Locating a desired minimum optical phonon frequency among crystals of four elements

The aim was to identify which of 10 crystals of four elements had a minimum optical phonon frequency of 88.68 cm⁻¹ within 4.00 cm⁻¹. Candidates were calculated one after the other with MACE-MPA-0 in MACE. Earlier calculations had provided the bulk modulus for every candidate, as summarised in the following table.

| candidate | structure | bulk modulus (GPa) |
|---|---|---|
| Hf2CrCN2 | I4/mmm | 250 |
| Mn2CdFe4Ge | R-3m | 136 |
| MgHgC2O6 | R-3 | 97 |
| ZrTaSi2Ge2 | C2 | 171 |
| Hf2NbCr2N5 | R3m | 242 |
| AuPdSn6Bi2 | C2 | 48 |
| Ga7BiAs3N3 | R3m | 39 |
| HfSi2PbO8 | I-4m2 | 182 |
| RbKSb2O6 | P4/mmm | 126 |
| Ga5SbAs4P2 | R3 | 55 |

Earlier results for crystals of four elements showed that those with a higher bulk modulus mostly had a higher minimum optical phonon frequency. This trend guided the choice of candidates. For Ga5SbAs4P2, calculated first, the minimum optical phonon frequency came out as 46.82 cm⁻¹. Since the value fell short of the target, the next candidate was chosen with a higher bulk modulus. The calculation for Mn2CdFe4Ge (136 GPa) yielded 88.63 cm⁻¹. This crystal was accordingly the one sought, and no further candidates were examined after two runs.